The question addressed is at which biaxial strain in the (001) plane the strain normal to the plane of AlPt (CsCl type) reaches 2.982 %, within 0.300 %. This is answered by LDA calculations in Quantum ESPRESSO. Only the settings -1.5, -0.75, +0.75 and +1.5 % are available for the runs.

A first run was made at +0.75 %, giving -1.341 %.

The value obtained so far is too low. Since a crystal that is stretched in a plane usually gets thinner across it, the next run is made with -0.75 %, which gives 1.502 %.

A straight line through the last two runs reaches the target at about -1.53 %. The nearest available setting, -1.5 %, was run next and gave 3.128 %.

The tolerance is met, so the search is ended here.